At which share of As replaced by Sb does the volume per atom of Al3Ga4InAs8 (Pm) reach 30.908 Å³, within 0.300 Å³? PET-OMat-S calculations in UPET answer this. No setting other than 0, 12.5, 50, 75 and 100 % can be run.

Run one, at 0 %: 24.393 Å³. An extreme setting was tried first and returned a value below the target. The search continues on the one side left, with 12.5 %, which gives 25.189 Å³.

Right direction, not far enough. The run at 50 % gives 27.540 Å³. That moved toward the target but fell short, so the search continues to 100 %, which gives 30.879 Å³. The result lies close enough to 30.908 Å³, within the tolerance, and the search is complete.